# Share of Se replaced by S as a means of setting the transverse speed of sound of GaAgHg2Se4 (I-42m)

The aim is to find the share of Se replaced by S that brings the transverse speed of sound of GaAgHg2Se4 (I-42m) to 1.537 km/s with a tolerance of 0.004 km/s. Calculations are carried out at the r2SCAN level in VASP. No settings other than 0, 25, 50, 75 and 100 % were included in the calculations.

Starting at 50 %, we obtain 1.544 km/s. With the result too high and only one point available, the trend cannot be inferred, so we also calculate at 0 %, obtaining 1.514 km/s. The results at 0 % and 50 % bracket the target. A run at 25 %, lying between the two, returns 1.535 km/s. As this matches 1.537 km/s within the tolerance, the procedure is complete after three runs. Interpolation between runs places the exact target of 1.537 km/s at approximately 30.6 %.